### Which pressure gives Li8PtO6 (R-3) the wanted band gap

At which pressure does Li8PtO6 (R-3) have a band gap of 4.21 eV, within 0.01 eV? The calculations below, done with HSE06@PBE in GPAW, answer this. Structure relaxation was done earlier, with PBEsol. The setup allows runs at 0, 2.5, 5 and 10 GPa and at no other settings.

I started at 0 GPa, which gives 3.97 eV. With the first run at the limit of the range giving a value that was too low, every remaining setting lies on one side of it. Next in line was 2.5 GPa, which gave 4.04 eV. The linear estimate from the last two runs is about 8.6 GPa. The closest setting available is 10 GPa, giving 4.22 eV. That is close enough to 4.21 eV, so no further runs are needed.